## Finding the biaxial strain in the (010) plane that gives Mg3B5C (Amm2) a desired mean nearest-neighbour distance

For Mg3B5C (Amm2), the biaxial strain in the (010) plane is sought at which its mean nearest-neighbour distance comes to 1.9823 Å, within 0.0030 Å, by means of PBE calculations performed with GPAW. Calculations are available only at -2.4, -1.2, 0, +1.2 and +2.4 %, so the answer can be given only in terms of these settings.

The first setting tried is 0 %, which gives 1.9614 Å. The present value is too low. Given that stretching a crystal usually moves its atoms apart, the appropriate step is towards +1.2 %, and the run at that setting returned 1.9722 Å. The last two runs, joined by a straight line, suggest that the target lies at about +2.3 %. The next run therefore uses +2.4 %, the nearest setting available, and gives 1.9816 Å. With this value inside the tolerance, the search is complete, having taken three runs in total.